Which number of layers gives WS2 (P6_3/mmc) the wanted ionisation energy

The goal is the number of layers that brings the ionisation energy of WS2 (P6_3/mmc) to 5.57 eV, with a tolerance of 0.03 eV. The runs use rev-vdW-DF2 in VASP. Only the settings 1, 2, 3 and 4 layers are available for runs.

The search begins at 4 layers, with a result of 5.38 eV.

The first run uses a setting at the end of the available range and gives a value that is too low. Only settings on one side remain, so the next run uses 2 layers, which gives 5.55 eV.

This lies within the tolerance of the target, so the search ends here.